### Searching crystals that contain niobium for a target degree of spin polarisation near the Fermi level

The question is which of 14 crystals that contain niobium has a degree of spin polarisation near the Fermi level of 42.35 %, to within 3.00 %. We answer it with WC calculations in FLEUR, one candidate at a time. Before these calculations, the crystal structures are relaxed with PBEsol. The table below lists the mean atomic mass of each candidate, which is known beforehand.

| candidate | structure | mean atomic mass (u) |
|---|---|---|
| NbVO4 | Cmmm | 34.64 |
| NbZn2Fe | P4/mmm | 69.88 |
| NbCr2N3 | Immm | 39.82 |
| Nb2VN3 | Immm | 46.46 |
| Sr2NbRuO6 | C2/m | 46.52 |
| TiNbO4 | P4/mmm | 34.13 |
| NbMn2Al | Heusler | 57.44 |
| NbMnSi | P-62m | 58.64 |
| NbFe2 | cubic Laves | 68.20 |
| TaNbCrN3 | P3m1 | 61.31 |
| TiNbCrN3 | P3m1 | 39.13 |
| NbCo3Cu3Os | P-4m2 | 81.32 |
| NbVO4 | P-4m2 | 34.64 |
| HfNbCrN3 | P3m1 | 60.90 |

Earlier results for crystals that contain niobium show that those with a higher mean atomic mass mostly have a lower degree of spin polarisation near the Fermi level, and this trend guides the choice among the candidates.

For NbCo3Cu3Os, the first candidate, we obtain a degree of spin polarisation near the Fermi level of 15.03 %. To bring the value up, we select NbZn2Fe, whose mean atomic mass of 69.88 u is lower, and obtain 15.24 %. This is too low, so we turn to a crystal with a lower mean atomic mass: NbMnSi, with 58.64 u, gives 41.98 %. This crystal therefore matches the target of 42.35 %, and the search stops after three runs.